### Status of the search among films with (001) faces that contain cobalt for a wanted density of states near the Fermi level

The question is which of 9 films with (001) faces that contain cobalt has a density of states near the Fermi level of 1.16 states/eV per atom, within 0.01 states/eV per atom. I answer it by calculating the candidates one after another with PBEsol in VASP.

The table below gives the mean nearest-neighbour distance of each candidate, as known from earlier calculations.

\begin{tabular}{lrrr}
\hline
candidate & crystal structure & film & mean nearest-neighbour distance (Å) \\
\hline
Co4Ni(001) & Immm & 6.1 Å & 2.36 \\
Co2Ni3(001) & Immm & 12.2 Å & 2.39 \\
Co2Si(001) & Pnma & 13.9 Å & 2.28 \\
Co(001) & fcc & 15.6 Å & 2.43 \\
Al2Co(001) & I4/mmm & 4.1 Å & 2.49 \\
CoNi4(001) & C2/m & 15.7 Å & 2.41 \\
CoRuSiGe(001) & P2\_1 & 4.7 Å & 2.32 \\
CoIr2(001) & C2/c & 6.5 Å & 2.57 \\
TiCoCu(001) & – & 9 Å, Co at the surface & 2.35 \\
\hline
\end{tabular}

To choose the next candidate, I relied on earlier results for films with (001) faces that contain cobalt: in these, a larger mean nearest-neighbour distance mostly comes with a higher density of states near the Fermi level.

I started with CoRuSiGe(001). Its density of states near the Fermi level comes out as 0.92 states/eV per atom. Since the result is too low, I moved to Co(001), whose mean nearest-neighbour distance is larger at 2.43 Å. The result is 1.16 states/eV per atom. With this result, I have found the crystal I was looking for, after two runs.